The aim is to find, among 13 films that contain oxygen, a crystal whose ionisation energy is 5.42 eV within 0.10 eV. Each candidate is calculated in turn with PBE in the unnamed plane-wave code.

From earlier calculations, the mean nearest-neighbour distance of every candidate is already known.

| candidate | crystal structure | film | mean nearest-neighbour distance (Å) |
|---|---|---|---|
| HfVO4(110) | I4_1md | 7.1 Å | 1.88 |
| AlGaTeO6(100) | P-42_1m | 4.6 Å | 1.82 |
| Mg4Zn3O7(001) | C2/m | 13.4 Å | 2.07 |
| ZrHfO4(100) | P2_1 | 10.2 Å | 2.04 |
| Mg3Zn4Co2O9(010) | – | 15 Å, Co at the surface | 1.95 |
| NaNbO3(10-11) | R-3 | 4.5 Å | 1.94 |
| MgBe3O4(11-20) | P3m1 | 5.7 Å | 1.62 |
| LiLaTiO4(100) | P4/nmm | 5.6 Å | 2.00 |
| MgZnCdO3(11-20) | P3m1 | 7.8 Å | 1.95 |
| SiO2(001) | P4_2/mnm | 4.0 Å | 1.67 |
| TiSiO4(100) | Cmmm | 15.7 Å | 1.80 |
| SrCeO3(11-20) | P3m1 | 5.8 Å | 2.22 |
| WO3(11-20) | P6/mmm | 8.7 Å | 1.92 |

Earlier results for films that contain oxygen link mean nearest-neighbour distance and ionisation energy: where the mean nearest-neighbour distance is larger, the ionisation energy is mostly lower. This rule guides the search. First up is ZrHfO4(100), with a result of 7.23 eV. The result is too high. Next is SrCeO3(11-20), whose mean nearest-neighbour distance is larger at 2.22 Å, and it gives 4.23 eV. Since the value is too low, Mg4Zn3O7(001) follows, with its smaller mean nearest-neighbour distance of 2.07 Å. The result is 5.40 eV. This crystal meets the target within the tolerance, which ends the search.